# Matching a wanted formation energy within crystals that contain tellurium

This search looks among 10 crystals that contain tellurium for one whose formation energy is -0.3562 eV/atom within 0.0400 eV/atom, calculating candidates one by one with MACE-MPA-0+D3(BJ) in MACE. The mean atomic mass is already known for every candidate and is listed in the table below.

| candidate | structure | mean atomic mass (u) |
|---|---|---|
| Ga4TeSeS2 | P3m1 | 68.7 |
| Mg4Te3Se | P3m1 | 69.9 |
| InTe | C2/m | 121.2 |
| Mg2Zn4Te3Se3 | P3m1 | 77.5 |
| Mg2TeSe | R-3m | 63.8 |
| Al2TeO6 | P-42_1m | 30.8 |
| Zn3BeCd4Te8 | Pm | 104.7 |
| Bi4Te4SeS | C2/m | 145.7 |
| MgZnHgTe3 | Cm | 112.2 |
| Hf2TeSe3 | P2_1/m | 120.2 |

Among crystals that contain tellurium, a higher mean atomic mass has mostly gone with a higher formation energy in earlier results, which helped direct the search.

The first candidate is Mg4Te3Se, whose formation energy comes out as -0.9060 eV/atom. The result is below the target, so Zn3BeCd4Te8, with a higher mean atomic mass of 104.7 u, is calculated next and gives -0.3256 eV/atom. Its value matches the target of -0.3562 eV/atom within the tolerance, so this crystal is the one the search was looking for.